### Search for a specific minimum optical phonon frequency among crystals of three elements

To find a minimum optical phonon frequency of 77.69 cm⁻¹, within 4.00 cm⁻¹, among 12 crystals of three elements, I ran PET-OMat-S calculations in UPET for one candidate after another.

Listed here is the bulk modulus of each candidate, as obtained in earlier calculations.

```
candidate         bulk modulus (GPa)
Ga2Pd3Sb2 (C2/m)                  91
PbAs2O6 (P-31m)                  114
SiGe8C (Imm2)                     70
GaNi6Bi (Pmm2)                   157
YSc3N (Pm-3m)                     70
NbMnGa2 (Pmn2_1)                 129
La2AuPt (Amm2)                    75
MgZn4Te5 (R3m)                    39
Ge4SnC (P3m1)                     59
Si5Ge6Sn (Pmm2)                   66
ScHfFe4 (F-43m)                  111
V2Al3As3 (R32)                    88
```

For crystals of three elements, previous results indicate that the bulk modulus and the minimum optical phonon frequency tend to rise together: where the bulk modulus is higher, the minimum optical phonon frequency is mostly higher as well. This informs the order of candidates.

The first candidate is MgZn4Te5, with a calculated minimum optical phonon frequency of 24.54 cm⁻¹. Since the result is below the target, I chose a crystal with a higher bulk modulus, namely V2Al3As3 (88 GPa), which gave 57.10 cm⁻¹. A linear estimate from the last two results points to a bulk modulus near 119 GPa. The closest remaining candidate is PbAs2O6, at 114 GPa, which gives 78.75 cm⁻¹. This crystal is accordingly the one that was being looked for, and no further candidates need to be examined.